Search for a given shear modulus among crystals that contain indium

The aim is to identify, among 13 crystals that contain indium, a crystal whose shear modulus is 79.29 GPa within 3.00 GPa. Calculations with SevenNet-0 in SevenNet 0.13.0 are performed on one candidate at a time.

The formation energies of the candidates are known from previous calculations and are given below.

| candidate | formation energy (eV/atom) |
|---|---|
| ScInSe3 (P6_3/mmc) | -0.9877 |
| ZnIn2O4 (spinel) | -1.5489 |
| InAuTeSe (R3m) | -0.2836 |
| InCoCu (P3m1) | 0.3143 |
| ScAlInBiO6 (R3) | -2.2170 |
| Sc2InBiN4 (P4/mmm) | -0.5828 |
| Sc6InBiN8 (C2/m) | -1.3230 |
| YAl2InN4 (C2/m) | -0.8647 |
| Y2Sc3InN6 (Cm) | -1.4980 |
| Al3InSbAs3 (Ima2) | -0.3473 |
| InAgAu2 (I-4m2) | -0.1375 |
| Ga2In4As5P (C2) | -0.2570 |
| YSc2In2N5 (Imm2) | -1.0269 |

Earlier results for crystals that contain indium show that those with a higher formation energy mostly have a lower shear modulus, and this tendency guides the choice of candidates.

For Ga2In4As5P, the first candidate, the shear modulus is found to be 20.51 GPa.

Since the value falls short of the target, the search turns to a crystal with a lower formation energy, namely Y2Sc3InN6 (-1.4980 eV/atom). The result is 91.67 GPa.

Joining the last two results by a straight line indicates a formation energy of roughly -1.2821 eV/atom for the target. The nearest remaining candidate is Sc6InBiN8 (-1.3230 eV/atom), which gives 101.57 GPa.

Against the expectation from the rule of thumb, Sc6InBiN8 gives a value further from the target. The formation energy is therefore not the sole factor, and the search proceeds. Since the value exceeds the target, the search turns to a crystal with a higher formation energy, namely YAl2InN4 (-0.8647 eV/atom). The result is 80.92 GPa.

With this value the search is complete, as this crystal meets the requirement.